# Searching over the biaxial strain in the (001) plane for a wanted strain normal to the plane in CoNiPdRu (Pmmm)

At which biaxial strain in the (001) plane does the strain normal to the plane of CoNiPdRu (Pmmm) reach -1.614 %, within 0.300 %? Calculations with PET-OMat-S in UPET should answer this. The choice is limited to -3, -1.5, +1.5 and +3 %. Settings in between can't be run.

The search begins at -1.5 %, with a result of 1.570 %.

So far the result is too high. We know that a crystal that is stretched in a plane usually gets thinner across it. That points to +1.5 %, which gives -1.564 %.

That is within the tolerance, so the search stops here.